The target is a band gap of 1.746 eV for MgSe (rock salt), with a tolerance of 0.020 eV, and the setting to be varied is the strain along [111] under uniaxial stress. The calculations are done with OFR2 in VASP 6.6.1. Runs can be carried out only at -4.5, -3, -1.5 and 0 %, so the answer has to be found among these settings.

Starting at −1.5 %, the calculation returns 2.007 eV. With the value above the target and only one run available, it is not clear in which direction to proceed, so the setting is tried at −4.5 % as well. This gives 1.756 eV. This result lies close enough to the target, so no further runs are needed.